At which pressure does the volume per atom of TaAlGe2O6 (Fm-3m) reach 11.068 Å³, within 0.020 Å³? I answer this with PBEsol calculations in Quantum ESPRESSO 7.5. You can choose among 0, 2.5, 5 and 7.5 GPa, since these are the settings at which runs can be done.

At 0 GPa, the first result is 11.209 Å³. The current result is too high. I use the fact that pressure lowers the volume per atom to choose the side, and run 2.5 GPa. The result is 11.072 Å³. That is close enough to 11.068 Å³, and the search ends.